We seek the pressure at which NiCu (Cmmm) has a lattice parameter a of 2.6470 Å, within 0.0030 Å. The calculations use EAM in LAMMPS. The available settings are 0, 3, 6, 9 and 12 GPa. No others can be used.

At 3 GPa, the first run yields 2.6226 Å. The value so far is too low. We know that pressure usually shortens the lattice parameters. The next setting is therefore 0 GPa. It gives 2.6460 Å. That lies within the tolerance. The search took two runs.